We want to find the biaxial strain in the (110) plane at which TiPtGe (half-Heusler) has a mean nearest-neighbour distance of 2.5328 Å, give or take 0.0030 Å. The runs use PBEsol in Quantum ESPRESSO 7.5. For this question the available settings are -3, -1.5, 0, +1.5 and +3 %. Intermediate values cannot be run.

The first run, at 0 %, gives 2.5611 Å. The result so far is too high, and stretching a crystal usually moves its atoms apart. On that basis the search continues with -3 %, which returns 2.5058 Å.

Following a straight line through the last two runs leads to roughly -1.5 %. The closest available setting, -1.5 %, yields 2.5338 Å. Since this is within the tolerance, we stop here.